How the mean nearest-neighbour distance of NiAgAsCl (R3m) depends on biaxial strain in the (0001) plane: status of the search

The question for NiAgAsCl (R3m) is at which biaxial strain in the (0001) plane its mean nearest-neighbour distance reaches 2.4610 Å, within 0.0006 Å. I am answering it with PBE calculations in VASP. Runs are possible only at -0.8, 0, +0.8 and +1.6 %, so the answer has to come from these settings.

At 0 % I get 2.4564 Å.

The value so far was too low. Since stretching a crystal usually moves its atoms apart, I moved to +1.6 %, on the side this points to, and obtained 2.4650 Å.

From a straight line through the two most recent points, the target should be near +0.86 %. Running at +0.8 %, the closest available setting, gives 2.4607 Å.

This result lies within the tolerance, and I ended the search at this point.